Screening crystals of space group I4/mmm for a given density of states near the Fermi level

Which of the 11 crystals of space group I4/mmm has a density of states near the Fermi level within 0.01 states/eV per atom of 0.61 states/eV per atom? I calculated the candidates in turn with PBEsol, using FLEUR. Structural relaxation was carried out separately, with LDA, prior to these calculations.

The mean atomic mass is already known for all candidates:

```
candidate    mean atomic mass (u)
Zr2Au                      126.47
CsZn2Al2                    63.53
Ga2SeO2                     50.08
Zr2Ag                       96.77
NaZn2Al2                    41.54
Fe3Pd4Pt                    98.54
Zr2Cu                       82.00
Fe3Co4Pt                    74.79
RbZn2Al2                    54.04
KZn2Al2                     44.76
Ba2GaFeO4F2                 50.22
```

The choice of the next candidate is guided by earlier results for crystals of space group I4/mmm, in which a higher mean atomic mass mostly coincided with a higher density of states near the Fermi level.

The first candidate is Fe3Co4Pt, with a calculated density of states near the Fermi level of 0.68 states/eV per atom.

Since the result is above the target, I chose a crystal with a lower mean atomic mass, namely CsZn2Al2 (63.53 u), which gave 0.61 states/eV per atom.

This crystal is therefore the one that was sought.